Tuning the volume per atom of Sc2Ge2Te5 (P-3m1) by biaxial strain in the (0001) plane

The aim here is to find the biaxial strain in the (0001) plane at which the volume per atom of Sc2Ge2Te5 (P-3m1) reaches 27.54 Å³, within 0.05 Å³. The calculations use LDA in CP2K. Only the settings -0.75, 0, +0.75 and +1.5 % were available for the calculations.

At 0 %, the first calculation gives 27.13 Å³. The value so far is too low. Since stretching a crystal usually gives it more volume, the next setting should lie on the side that corrects this, so we try +1.5 %, which gives 27.65 Å³. The runs at 0 % and +1.5 % lie on either side of the target, so we go to +0.75 % between them, which gives 27.40 Å³. The search ends without a match. The target of 27.54 Å³ falls between the results for the neighbouring settings +0.75 % and +1.5 %, but both miss it by more than the tolerance. Of the two, +1.5 % comes closest with 27.65 Å³, and a straight line between them meets the target at about +1.17 %.